At which share of Cu replaced by Ag does the formation energy of Mg3Cu5 (C222) hit −0.143 eV/atom, within 0.009 eV/atom? We find out by running PBEsol calculations in Quantum ESPRESSO 7.5. Keep in mind that the calculations can only be done at 0, 40, 60, 80 and 100 %.

Starting point: 40 %, which gives −0.061 eV/atom. Since the result is too high and a single run gives no direction, we add a run at 0 %, which gives −0.011 eV/atom. Since the result moved the wrong way, we go to the other side, at 80 %, and get −0.147 eV/atom. The search ends here after three runs: 80 % gives −0.147 eV/atom, within tolerance of the target of −0.143 eV/atom.